Question: which of 13 crystals that contain carbon has an effective electron mass of 0.52 mₑ, within 0.03 mₑ? The effective electron mass is calculated with PBE in VASP, one candidate at a time.

Table: band gap of the candidates, from earlier calculations.

| candidate | structure | band gap (eV) |
|---|---|---|
| Li4SiCO6 | C2 | 3.7 |
| MgPbC2N4 | C2/m | 1.0 |
| Si3Sn2C5 | Cm | 1.1 |
| Si3CO8 | Fmm2 | 5.2 |
| MgCO3 | R-3c | 5.0 |
| Si2SnC3 | Cm | 0.9 |
| Si4SnC5 | Cm | 1.0 |
| Cu4SiCO6 | C2 | 1.5 |
| BaCSNCl | P2_1/m | 4.1 |
| SnCO4 | Cc | 1.7 |
| SnC | R3m | 0.7 |
| HfTi3C4 | P-43m | 0.3 |
| Si4Ge3CO16 | C2 | 4.3 |

For crystals that contain carbon, earlier results indicate that the effective electron mass is mostly larger when the band gap is larger. This is used to select candidates. Cu4SiCO6 is taken first. Result: 0.92 mₑ. Since the result exceeds the target, the search turns to HfTi3C4, whose band gap is smaller, at 0.3 eV. Its result is 0.54 mₑ. This is within the tolerance of the target, so this crystal is the one sought.